Target: a lattice parameter a of 6.8262 Å for Zn2HgSn (F-43m), within 0.0060 Å. Setting: pressure. Method: PBEsol in GPAW. Calculations are available only at 0, 1, 2, 3 and 4 GPa.

The search begins at 0 GPa, with a result of 6.8634 Å.

The value so far is too high. Since pressure usually shortens the lattice parameters, the next run uses 1 GPa. It gives 6.8277 Å.

The target is reached within the tolerance. In total, two runs were made.